The question addressed here is which of 11 crystals that contain tantalum reaches a transverse speed of sound of 2.1 km/s, allowing a deviation of 0.1 km/s. Candidates were calculated singly with PBEsol in GPAW 26.7.0. The mean atomic mass is available for all candidates and is tabulated here.

| candidate | mean atomic mass (u) |
|---|---|
| ScZrTaV (Pmm2) | 92 |
| TiTaGe2 (Pmm2) | 94 |
| ZrTaN2 (P-3m1) | 75 |
| TaNb2C3 (P-3m1) | 67 |
| TaNbW2 (Pmmm) | 160 |
| TaAlCo2 (P4/mmm) | 81 |
| TaSiC2 (P3m1) | 58 |
| TiTaAl6 (Cmmm) | 49 |
| Ta3Nb (Fm-3m) | 159 |
| YTaSi2O8 (I-4) | 38 |
| TaGe (rock salt) | 127 |

In earlier results for crystals that contain tantalum, crystals with a higher mean atomic mass have mostly shown a lower transverse speed of sound. This observation is used to choose among the candidates. The first candidate is TiTaAl6, whose transverse speed of sound comes out as 4.4 km/s. As the result exceeds the target, the search moves to a higher mean atomic mass. The next candidate, Ta3Nb (159 u), yields 2.1 km/s. This crystal meets the target within the tolerance and is the one sought.